Aim: find the biaxial strain in the (11-20) plane at which the density of Mg4Ta2O9 (P-3c1) reaches 6.09 g/cm³, within 0.02 g/cm³. Calculations with SevenNet-l3i5 in SevenNet answer this. The choice of setting is limited to -2, -1, 0, +1 and +2 %.

First run at 0 %. Result: 6.00 g/cm³.

The value is too low. We know that stretching a crystal usually lowers its density. So we move to -1 %. The result is 6.08 g/cm³.

This matches 6.09 g/cm³ within the tolerance. The search stops after two runs.